Among 10 crystals of space group I-4m2, one with an elastic constant C33 of 61 GPa (tolerance 1 GPa) is sought. Candidates are calculated one by one using Stillinger-Weber in LAMMPS 22 Jul 2025. The mean nearest-neighbour distance of each candidate is known from earlier calculations and is listed below.

```
candidate   mean nearest-neighbour distance (Å)
Cd4HgS5                                    2.53
Zn5Te4Se                                   2.59
Zn3Se2S                                    2.41
Zn2HgS3                                    2.38
Cd2HgTe3                                   2.80
Zn5Te3Se2                                  2.54
Hg5Se4S                                    2.61
CdHg2S3                                    2.53
ZnHg6S7                                    2.50
ZnCd4Te4Se                                 2.71
```

Earlier results for crystals of space group I-4m2 show that those with a larger mean nearest-neighbour distance mostly have a lower elastic constant C33. This guides the choice of candidates.

Run 1: ZnHg6S7, 94 GPa.

Since the result is above target, ZnCd4Te4Se is chosen for its larger mean nearest-neighbour distance of 2.71 Å. It gives 69 GPa.

Fitting a straight line to the last two results gives a mean nearest-neighbour distance near 2.78 Å. Cd2HgTe3, with 2.80 Å, is closest among those left and returns 61 GPa.

This crystal meets the target, and no further candidates need to be checked.